We want to know at which share of Ti replaced by Zr the maximum zone-centre vibration frequency of TiB2 (P6/mmm) comes to 915.09 cm⁻¹, allowing 7.00 cm⁻¹ either way. PBEsol calculations in VASP 6.6.1 will tell us. The available runs cover 0, 33.3, 66.7 and 100 %, and no other settings.

The first run, at 100 %, gives 781.29 cm⁻¹. With 66.7 %, the next run gives 830.93 cm⁻¹. This is the only direction left, because the first run used the last setting at one end of the range and its value was too low.

Drawing a straight line through the last two results, we expect the target at about 10 %. We run at the closest available setting, 0 %, and get 911.60 cm⁻¹. That is close enough to the target of 915.09 cm⁻¹, and we stop after three runs.